On the choice of pressure for a specified mean nearest-neighbour distance in GeO2 (P6_222)

We determine the pressure for which the mean nearest-neighbour distance of GeO2 (P6_222) comes to 1.731 Å, within 0.001 Å, by a sequence of calculations with LDA in GPAW 26.7.0. At settings other than 0, 3, 6 and 9 GPa, no runs could be done.

At 0 GPa, the first calculation yields 1.739 Å. It is known that pressure usually brings the atoms closer together. With the current value too high, the search therefore moves to 3 GPa, where the result is 1.731 Å. The result therefore agrees with the target of 1.731 Å within the tolerance, and no further run is needed.